For TiCoGe (P-62m), we search for the biaxial strain in the (11-20) plane that gives a density of 7.13 g/cm³, within 0.01 g/cm³. Each run uses PET-OMat-S in UPET 0.3.1. We can run the calculations only at -1.2, 0, +1.2 and +2.4 %.

We start at 0 % and get 7.21 g/cm³.
So far the result is too high. We know that stretching a crystal usually lowers its density, so the next run uses +2.4 % and gives 7.03 g/cm³.
From the last two runs, a linear estimate gives about +1.1 %. The nearest setting we can use is +1.2 %, and it gives 7.12 g/cm³.
With this result inside the tolerance, the search is complete.